The question is at which strain along [0001] under uniaxial stress the volume per atom of LaYV2O6 (P-3m1) reaches 13.024 Å³, within 0.009 Å³. I answer it with PBEsol calculations in the unnamed code. The set of settings I can compute is fixed to 0, +1.5, +3 and +4.5 %, and no other setting can be checked.

At 0 %, the first calculation yields 12.961 Å³. So far the value is too low. It is known that stretching a crystal usually gives it more volume. I therefore choose +1.5 % as the next setting and obtain 13.020 Å³. This is close enough to 13.024 Å³, so no further run is needed.